Which pressure gives the target minimum direct gap in SrCaSn2O6 (P4/mmm)

At which pressure does the minimum direct gap of SrCaSn2O6 (P4/mmm) reach 2.54 eV, to within 0.02 eV? Calculations with PBEsol in VASP answer this. Runs are possible only at 0, 1.5, 3 and 6 GPa.

The search begins at 0 GPa, which gives 2.43 eV. The first run used the setting at one end of the range, and its value was too low. Only settings on one side remain, so 3 GPa is next. It gives 2.68 eV. A straight line through the two latest points meets the target at roughly 1.3 GPa. Next is 1.5 GPa, the nearest available, giving 2.55 eV. That meets the target of 2.54 eV within the tolerance, so no further runs are needed.